Finding the pressure that gives Ca2GeSnF8 (P4mm) a chosen mean nearest-neighbour distance

In this part I wanted to find out at which pressure the mean nearest-neighbour distance of Ca2GeSnF8 (P4mm) reaches 2.147 Å, within 0.001 Å. To answer this I ran calculations with LDA in SIESTA. Runs were possible only at 0, 1, 2, 3 and 4 GPa, so I had to choose from these values.

My first run, at 0 GPa, gave 2.155 Å. The value so far was too high. Since pressure usually brings the atoms closer together, I moved to 1 GPa, which gave 2.151 Å. From a linear estimate based on the last two runs, the target should be at about 2.0 GPa. I ran the closest available setting, 2 GPa, and got 2.147 Å. Because this result is within the tolerance of the target, I did not need any further runs.